Calculations with r2SCAN+D3(BJ) in GPAW show at which pressure the lattice parameter b of MgSn5O6 (Cm) comes to 5.26 Å, within 0.01 Å. The calculations can be done at 0, 3, 6 and 9 GPa only.

The first run, at 0 GPa, gives 5.36 Å. A value that is too high calls for a change of setting. Since pressure usually shortens the lattice parameters, the change went toward 6 GPa. This gave 5.26 Å. This is within the tolerance, and the search ends.